## Screening films with (11-20) faces by maximum atomic spin moment

We have 8 films with (11-20) faces and want the one whose maximum atomic spin moment is 3.8 μB, give or take 0.1 μB. Using PBE in CP2K, we compute the maximum atomic spin moment candidate by candidate. The geometries come from an earlier relaxation with PBEsol. For reference, these are the densities of states near the Fermi level of the candidates from earlier calculations.

| candidate | crystal structure | film | DOS within 0.2 eV of the Fermi level (states/eV per atom) |
|---|---|---|---|
| CrSb(11-20) | NiAs type | 5.9 Å | 0.54 |
| TiCrSb2(11-20) | P-3m1 | 6.1 Å | 0.61 |
| CoNiCu(11-20) | P3m1 | 6.2 Å | 1.05 |
| NiCu(11-20) | WC type | 6.2 Å | 1.05 |
| Co3Ge2(11-20) | P-6m2 | 3.9 Å | 1.26 |
| SrMn2As2(11-20) | P-3m1 | 7.9 Å | 0.70 |
| FePt(11-20) | R-3m | 5.4 Å | 0.91 |
| HfTiN2(11-20) | P-6m2 | 7.4 Å | 0.72 |

Earlier results for films with (11-20) faces show that those with a higher density of states near the Fermi level mostly have a smaller maximum atomic spin moment. We use this to guide the choice.

First up is SrMn2As2(11-20), with a maximum atomic spin moment of 3.5 μB. The value is too low. Going to a lower density of states near the Fermi level, the next candidate is TiCrSb2(11-20) at 0.61 states/eV per atom, giving 3.8 μB. That matches 3.8 μB within the tolerance, so this crystal is our answer.